Which of 10 films with (100) faces has a surface energy of 0.99 J/m², within 0.02 J/m²? To find out, the surface energy is calculated with Stillinger-Weber in LAMMPS 22 Jul 2025 for one candidate at a time. For each candidate, the mean nearest-neighbour distance is already known from earlier calculations, and we list it below.

```
candidate        crystal structure    film  mean nearest-neighbour distance (Å)
Zn3Te2S(100)                 I-4m2   6.3 Å                                 2.50
Zn6TeSe3S2(100)                 C2   6.0 Å                                 2.41
ZnCd2S3(100)                 I-4m2   8.1 Å                                 2.43
Zn3Hg2Se5(100)                Imm2   8.2 Å                                 2.49
ZnHgSe2(100)                Pna2_1  14.3 Å                                 2.50
Zn5Te4Se(100)                 Imm2   8.5 Å                                 2.57
Zn5SeS4(100)                  Imm2   7.7 Å                                 2.36
Zn2SeS(100)                 Pmn2_1   7.8 Å                                 2.38
Zn4CdSe4S(100)                Imm2   8.0 Å                                 2.43
Cd2TeSe(100)                Pmn2_1   8.9 Å                                 2.67
```

To guide the choice, we rely on earlier results for films with (100) faces: in these, a larger mean nearest-neighbour distance is mostly found together with a lower surface energy.

Starting with Zn3Hg2Se5(100), we obtain a surface energy of 0.75 J/m².

We are below the target, so a crystal with a smaller mean nearest-neighbour distance comes next. For Zn5SeS4(100), with 2.36 Å, the value is 1.12 J/m².

If the value changed linearly with the mean nearest-neighbour distance, the target would lie at about 2.41 Å. Of the candidates still open, Zn6TeSe3S2(100) (2.41 Å) is the closest, and it gives 1.00 J/m².

The result agrees with the target within the tolerance, so the search ends with this crystal.